Biaxial strain in the (001) plane and the mean nearest-neighbour distance of SiGe3 (P-4m2)

Sought here is the biaxial strain in the (001) plane at which SiGe3 (P-4m2) attains a mean nearest-neighbour distance of 2.4867 Å, within 0.0030 Å, as calculated with PBE in VASP. For this search, the permitted settings are 0, +1.2, +2.4 and +3.6 % and no others.

With the first setting, 0 %, the value is 2.4547 Å. So far the value is too low. Since stretching a crystal usually moves its atoms apart, the next setting lies on the side that corrects this, and +2.4 % gives 2.4811 Å.

Still short of the target after a step in the right direction, the search moves on to +3.6 %, which gives 2.4946 Å. No setting reaches the target. The results for the neighbouring settings +2.4 % and +3.6 % lie on either side of 2.4867 Å, but neither is within the tolerance. Closest is +2.4 %, at 2.4811 Å. A straight line between the two results crosses 2.4867 Å at about +2.9 %.